**Finding a crystal with a wanted change in volume per atom among point defects in crystals that contain selenium**

Which of these 15 point defects in crystals that contain selenium reaches a change in volume per atom of -2.2 %, to within 0.2 %? To find out, we run rev-vdW-DF2 calculations in VASP, one crystal after another. Each candidate's distance to the site's neighbours is known from previous calculations and is listed below.

| candidate | crystal structure | defect | mean distance to neighbours (Å) |
|---|---|---|---|
| Mo4Te3Se3S2 | P3m1 | Bi-doped, cell of 36 atoms | 2.91 |
| Zr2TiSe6 | C2/m | Ta-doped, cell of 27 atoms | 2.61 |
| ZrHf3Te4Se4 | P3m1 | P-doped, cell of 36 atoms | 2.54 |
| CdPbSeS | P3m1 | Ag-doped, cell of 36 atoms | 2.83 |
| GeSnSe2 | Pmn2_1 | 25% Al | 2.49 |
| WMo3Se8 | P-6m2 | In-doped, cell of 36 atoms | 2.75 |
| NbW3SeS7 | P3m1 | Br-doped, cell of 36 atoms | 2.64 |
| HfSnSe4 | P-3m1 | In-doped, cell of 24 atoms | 2.77 |
| ZrPtSe3S | P3m1 | N-doped, cell of 24 atoms | 2.17 |
| PtTeSe | P3m1 | Sb-doped, cell of 27 atoms | 2.86 |
| TiPtTe2Se2 | P-3m1 | Rh-doped, cell of 24 atoms | 2.63 |
| PdSe2 | Pa-3 | 25% Co | 2.41 |
| HfPtSe4 | P-3m1 | 25% Sb | 2.66 |
| HfPt2SnSe8 | P2/m | Ga-doped, cell of 24 atoms | 2.65 |
| WMo3Se7S | P3m1 | Ta-doped, cell of 36 atoms | 2.52 |

The search draws on a trend seen in earlier results for point defects in crystals that contain selenium: a larger distance to the site's neighbours mostly comes with a larger change in volume per atom.

1. For Ta-doped Zr2TiSe6, the first candidate, we get -1.7 %.
2. Above target. Going to a smaller distance to the site's neighbours, we calculate P-doped ZrHf3Te4Se4 (2.54 Å) and get -0.6 %.
3. The result for P-doped ZrHf3Te4Se4 moved away from the target, against the rule of thumb, so distance to the site's neighbours is clearly not the only thing that matters. We need to come down, so we try PdSe2 with 25% Co, whose distance to the site's neighbours of 2.41 Å is smaller. The calculation gives -5.5 %.
4. Going by a straight line through the last two points, the target should sit at a distance to the site's neighbours of about 2.50 Å. The best match still available is GeSnSe2 with 25% Al, with 2.49 Å. Its result is -2.3 %.

Since the value is within the tolerance, this is the crystal the search was meant to find.